### Share of Ba replaced by Ca needed for a given lattice parameter a of Ba3SrNb2O9 (P-3m1)

Which share of Ba replaced by Ca gives Ba3SrNb2O9 (P-3m1) a lattice parameter a of 5.723 Å, within 0.030 Å? Runs with r2SCAN+D3(BJ) in the unnamed code are used to find it. Runs are available only at 0, 33.3, 66.7 and 100 %.

The first setting is 33.3 %. It gives 5.837 Å.

The result is too high. To learn the direction, a second run is made at 0 %. It gives 5.945 Å.

A straight line through the last two runs reaches the target at about 68 %. The nearest available setting is 66.7 %. It gives 5.773 Å.

The last two runs, joined by a straight line, point to about 86 %. The next run is at 100 %, the nearest setting. It gives 5.643 Å.

The settings 66.7 % and 100 % are neighbours. The target of 5.723 Å lies between their results. Neither result is within the tolerance. The closer one is 66.7 %, with 5.773 Å. A straight line between the two results reaches the target at about 80 %.